Locating a required effective hole mass among crystals that contain beryllium

This experiment searches 8 crystals that contain beryllium for an effective hole mass of 0.444 mₑ, with a tolerance of 0.009 mₑ. The effective hole mass of each candidate is obtained separately with PBEsol in GPAW 26.7.0 with local orbitals. Earlier calculations give the following values of minimum direct gap for the candidates.

| candidate | structure | minimum direct gap (eV) |
|---|---|---|
| BeCd2Se3 | I-4m2 | 1.0 |
| LiBeSb | P4/nmm | 0.7 |
| BeCdSeS | P3m1 | 0.9 |
| ZnBeS2 | P-4m2 | 3.2 |
| Be3CdSe3S | R3m | 2.6 |
| ZnBeS2 | P3m1 | 3.1 |
| BeCd2Te2S | I-4m2 | 1.0 |
| BeS | zinc blende | 5.7 |

Within crystals that contain beryllium, the minimum direct gap and the effective hole mass have so far tended to rise together, those with a larger minimum direct gap mostly having a larger effective hole mass. This informs the selection.

1. The calculation of BeCd2Te2S, as first candidate, yields 0.235 mₑ.
2. This is too low, so a crystal with a larger minimum direct gap is taken next: ZnBeS2 (P-4m2), with 3.2 eV. It gives 0.423 mₑ.
3. Too low. Moving to a larger minimum direct gap, the search takes BeS, whose minimum direct gap is 5.7 eV, and obtains 0.448 mₑ.

The search stops at BeS, whose result of 0.448 mₑ meets the target. Total: three runs.